Progress on a search of crystals of four elements by effective electron mass

The question is which of 9 crystals of four elements has an effective electron mass of 0.574 mₑ, within 0.020 mₑ. We calculate the effective electron mass with PBE in VASP 6.6.1, one candidate at a time. Before these calculations, the structures had already been relaxed with PBEsol. We start from the minimum direct gap of each candidate, which earlier calculations provide:

| candidate | structure | minimum direct gap (eV) |
|---|---|---|
| Si2GeSnO8 | C2 | 3.42 |
| ZnCdSi2Se6 | R3 | 0.62 |
| Ba2TaBiO6 | R-3 | 2.54 |
| TiSiN2O | Cm | 2.10 |
| Lu2GaInO6 | P-6m2 | 2.61 |
| ZrSn2PbO6 | Fm-3m | 1.82 |
| LaYAl2O6 | I-42m | 3.70 |
| RbLiTa2O6 | R32 | 2.40 |
| ZrPbSeO2 | P4/mmm | 1.09 |

A useful guide comes from earlier results for crystals of four elements: where the minimum direct gap is larger, the effective electron mass is mostly larger as well.

The first candidate is ZrSn2PbO6, and its effective electron mass comes out as 0.262 mₑ.

That is too low, so the next candidate should have a larger minimum direct gap. We chose RbLiTa2O6, whose minimum direct gap is 2.40 eV, and it gives 0.469 mₑ.

Drawing a straight line through the last two results, we expect the target at a minimum direct gap of roughly 2.69 eV. Lu2GaInO6, with 2.61 eV, is the nearest remaining candidate and gives 0.344 mₑ.

This is a step away from the target. Lu2GaInO6 does not follow the rule of thumb, so the minimum direct gap cannot be the whole story. Since the value is too low, we picked Si2GeSnO8, which has a larger minimum direct gap of 3.42 eV. The result is 0.578 mₑ.

With this value inside the tolerance, the search is complete and this crystal is the answer.